We want to find the biaxial strain in the (100) plane at which Si5Ge3 (Amm2) has a volume per atom of 22.01 Å³, give or take 0.05 Å³. To get there we run SevenNet-0 calculations in SevenNet 0.13.0. Keep in mind that runs are possible only at -2, -1, 0, +1 and +2 %, and at no other setting.

The first run is at −1 %, and it gives 21.22 Å³. The value so far is too low. We know that stretching a crystal usually gives it more volume, so the next setting should be on the side this points to. That is +1 %, and it gives 21.75 Å³. A straight line through the two most recent points crosses the target at about +2.0 %. Running at the nearest setting, +2 %, gives 22.01 Å³. This result is close enough to the target of 22.01 Å³, which ends the search.